Among 13 crystals of two elements, we look for a crystal whose band gap equals 4.06 eV within 0.20 eV. Each candidate is calculated in turn with PBE0 in VASP 6.6.1. A relaxation with rev-vdW-DF2 provides the crystal structures used here. The following table gives the mean atomic mass of each candidate, available before the search.

```
candidate  structure  mean atomic mass (u)
Sn5O6         P2_1/c                    63
BrF3          Cmc2_1                    34
IF3           Cmc2_1                    46
ClF3          Cmc2_1                    23
ZnCl2           R-3m                    45
InCl3         P2_1/c                    55
NiCl2           R-3m                    43
GeS             Pnma                    52
MoO3            Cmcm                    36
BN             P-6m2                    12
MnCl2           R-3m                    42
PbO           Pmn2_1                   112
CrBr3            R-3                    73
```

For crystals of two elements, earlier results link a higher mean atomic mass to a smaller band gap in most cases, which directs the search. For BrF3, the first candidate, we obtain a band gap of 4.50 eV. Being above the target, this points to a crystal with a higher mean atomic mass, and MnCl2, at 42 u, yields 5.63 eV. Contrary to the rule of thumb, MnCl2 lands further from the target, which shows that mean atomic mass is not all that counts. The search goes on. Being above the target, this points to a crystal with a higher mean atomic mass, and CrBr3, at 73 u, yields 3.61 eV. The straight line through the last two results meets the target at a mean atomic mass of about 66 u, so Sn5O6, with 63 u, comes next. It gives 3.15 eV. For Sn5O6, the value departs from the target instead of approaching it, so mean atomic mass only partly guides the choice. We proceed with further candidates. Since the result is too low, the next candidate has a lower mean atomic mass. For IF3 (46 u), we obtain 4.08 eV. This crystal therefore matches the target of 4.06 eV, and the search stops after five runs.